The change in volume per atom of Ge2TeSe (P4/mmm) should come to −3.00 %, within 0.10 %. The question is which pressure achieves this, and LDA calculations in CP2K settle it. Runs were possible at a fixed set of values, namely 0.5, 1, 1.5 and 2 GPa.

The first run, at 1 GPa, gives −1.51 %. Too high, then. One point alone does not reveal the direction, so the next run is at 1.5 GPa. It returns −2.25 %. Following a straight line through the last two points leads to about 2.01 GPa. The nearest setting on offer is 2 GPa, and it yields −2.94 %. The value falls within the tolerance. With three runs, the search is complete.